Starting from 10 crystals that contain oxygen, candidates were calculated one by one with RPBE in SIESTA 5.4.2 to find one with a mean nearest-neighbour distance of 2.163 Å, within 0.030 Å. The mean atomic mass was available for all candidates before the search and is shown in the following table.

| candidate | structure | mean atomic mass (u) |
|---|---|---|
| Ta3VN4O4 | Cm | 59 |
| Zr4In2BO | P-3m1 | 78 |
| SnO | rock salt | 67 |
| AlGaCO | P3m1 | 31 |
| Sr2ZrTiO6 | P4/mmm | 41 |
| ZrHfO4 | Pban | 56 |
| ZrTiSn2O6 | Amm2 | 47 |
| KNaNb2O6 | R3 | 34 |
| Sr3ZrTi2O9 | Cmmm | 40 |
| ZrSi2O6 | C222 | 27 |

Earlier results for crystals that contain oxygen showed that those with a higher mean atomic mass mostly had a larger mean nearest-neighbour distance. This guided the choice of candidates.

The first calculation, for KNaNb2O6, gave a mean nearest-neighbour distance of 2.056 Å. To raise the value, a higher mean atomic mass was needed. Sr3ZrTi2O9, with a mean atomic mass of 40 u, came next and gave 2.143 Å. With this, the crystal matching 2.163 Å had been found, after two runs.